Question: which pressure brings the band gap of LuPO4 (I4_1/amd) to 6.62 eV, within 0.03 eV? Method: PBEsol in GPAW. No setting other than 0, 5, 10 and 15 GPa is open for a run.

First run: 5.99 eV at 0 GPa. An extreme setting was tried first. The value it gave was too low. Only one direction is left open. With 5 GPa, the value is 6.23 eV. A linear estimate from the last two runs puts the target near 13.1 GPa. The run is made at 15 GPa, the closest available setting. The result is 6.61 eV. This is within tolerance. The search ends at 15 GPa, with 6.61 eV, after three runs.